## Biaxial strain in the (001) plane as a means of setting the volume per atom of Sr3ZrTi2O9 (P4/mmm)

At which biaxial strain in the (001) plane does the volume per atom of Sr3ZrTi2O9 (P4/mmm) reach 13.214 Å³, within 0.020 Å³? Calculations with rigid-ion Morse in LAMMPS are used to answer this. Calculations are available at 0, +0.8, +1.6 and +2.4 % and at no other settings.

The first run, at 0 %, gives 12.939 Å³. With the current result too low, the next step follows from the fact that stretching a crystal usually gives it more volume. That step is +0.8 %, and its value is 13.077 Å³. A linear estimate from the last two results puts the target near +1.59 %. The closest setting that can be used is +1.6 %, where the result is 13.220 Å³. Here the result agrees with the target of 13.214 Å³ to within the tolerance, and the search closes after three runs.